**Tuning the volume per atom of Si7Sn (P3m1) by strain along [0001] under uniaxial stress**

At which strain along [0001] under uniaxial stress does the volume per atom of Si7Sn (P3m1) come to 21.92 Å³, to within 0.03 Å³? This question is addressed through r2SCAN calculations carried out in VASP 6.6.1. Only the settings 0, +1.2, +2.4 and +3.6 % are open to calculation in the present work.

The initial run was made at 0 % and produced 21.72 Å³. Because stretching a crystal usually gives it more volume, a value that is too low indicates which side of the range to pursue. The run at +2.4 % was chosen on that basis and yields 22.09 Å³. A linear estimate from the last two results places the target at about +1.3 %. The run was made at +1.2 %, the closest setting available, and yielded 21.91 Å³. This value agrees with the target of 21.92 Å³ within the tolerance, and the search ends here.